The task is to find, among 11 crystals that contain niobium, a crystal whose volume per atom is 13.4 Å³ within 0.2 Å³. Each candidate is computed in turn with PBE in VASP. The candidates, with their known mean atomic mass, are:

\begin{tabular}{lrr}
\hline
candidate & structure & mean atomic mass (u) \\
\hline
Rb3Ta2NbO9 & P-3m1 & 57.0 \\
ScNbSi2 & Pmn2\_1 & 48.5 \\
TaNb4P5 & P-6m2 & 70.7 \\
HfNb3O8 & Immm & 48.8 \\
Nb4Co4Ge7 & I4/mmm & 74.4 \\
ZrNbO2 & P-6 & 54.0 \\
Ti3Nb2VN6 & Amm2 & 38.7 \\
HfTiNbN3 & I4mm & 60.2 \\
Nb2Se8I & I422 & 85.9 \\
SrLi2TaNbO7 & I4mm & 40.6 \\
Sr2NbPbO6 & P4/mmm & 57.1 \\
\hline
\end{tabular}

For crystals that contain niobium, a higher mean atomic mass mostly goes with a larger volume per atom, as earlier results show. We use this to choose. To start, we take Sr2NbPbO6, which gives 15.2 Å³. Too high, then. Next is ZrNbO2, whose mean atomic mass of 54.0 u is lower, and it yields 12.4 Å³. A straight line through the last two results puts the target at a mean atomic mass of about 55.1 u. Of the remaining candidates, Rb3Ta2NbO9 (57.0 u) comes nearest and gives 13.5 Å³. This is the crystal we were looking for, so the search ends.